We want the mean nearest-neighbour distance of ZnSnAsP (Pmm2) to come to 2.473 Å, within 0.001 Å, and ask which strain along [010] under uniaxial stress achieves this. The answer comes from PET-OMat-S calculations in UPET. Only the settings -1, -0.5, 0, +0.5 and +1 % are open to calculation, and no values in between can be tried.

The search opens with a run at -1 %, which gives 2.465 Å. So far the value is too low. Physics gives a clear hint here: stretching a crystal usually moves its atoms apart. Following that hint, we move to -0.5 % and obtain 2.468 Å. By a straight-line estimate from the two latest runs, we need about +0.33 %. The closest setting is +0.5 %, which gives 2.473 Å. This result lies within the tolerance, which completes the search.